The aim here is to find the pressure at which Sn2Pb3O7 (I4/mmm) has a band gap of 2.039 eV, within 0.020 eV, using PBEsol calculations in VASP. The workflow supports runs at the following settings only: 0, 5, 10 and 15 GPa.

A first calculation at 0 GPa returns 1.859 eV.

With the first run at the limit of the range giving too low a value, the remaining settings all lie on one side of it. Of these, 5 GPa is taken next. The result is 2.037 eV.

The result is close enough to 2.039 eV, and the search stops here after two runs.